The degree of spin polarisation near the Fermi level is to be calculated with PBE in CP2K, one crystal at a time, until one of 8 crystals of space group Fm-3m that contain oxygen is found with a value of 95 %, within 3 %.

The following values of mean nearest-neighbour distance come from earlier calculations on the candidates.

| candidate | mean nearest-neighbour distance (Å) |
|---|---|
| Ba2CoMoO6 | 2.1614 |
| Ba2SrIrO6 | 2.2126 |
| Ba2TiRuO6 | 2.1830 |
| Ba2CaIrO6 | 2.1902 |
| Ba2CaOsO6 | 2.1831 |
| Ba2CdOsO6 | 2.1809 |
| Ba2ZnOsO6 | 2.1582 |
| HfRuPb2O6 | 2.1779 |

A guide for the search comes from earlier results for crystals of space group Fm-3m that contain oxygen. Within this group, a larger mean nearest-neighbour distance mostly goes with a lower degree of spin polarisation near the Fermi level.

1. Ba2SrIrO6 is calculated first, and its degree of spin polarisation near the Fermi level is 27 %.
2. The result lies below the target, which points to a smaller mean nearest-neighbour distance. The next candidate is HfRuPb2O6, with 2.1779 Å, and it gives 97 %.

With this the search is complete. This crystal meets the target of 95 % within the tolerance.